Adjustment of biaxial strain in the (111) plane to a target density in ZrN (rock salt)

This section determines, by calculation with HSE06 in the unnamed plane-wave code, the biaxial strain in the (111) plane that gives ZrN (rock salt) a density of 7.397 g/cm³ to within 0.010 g/cm³. At settings other than -2.4, -1.6, -0.8 and 0 %, no runs could be done.

At -0.8 %, the first calculation yields 7.421 g/cm³.

The current result is too high, and stretching a crystal usually lowers its density. This fixes the side on which the next setting is chosen. At 0 % the calculation gives 7.360 g/cm³.

The settings -0.8 % and 0 % are adjacent, and the target of 7.397 g/cm³ lies between their results, but neither result falls within the tolerance. The closer of the two is -0.8 %, with 7.421 g/cm³. Linear interpolation between them reaches the target at about -0.49 %.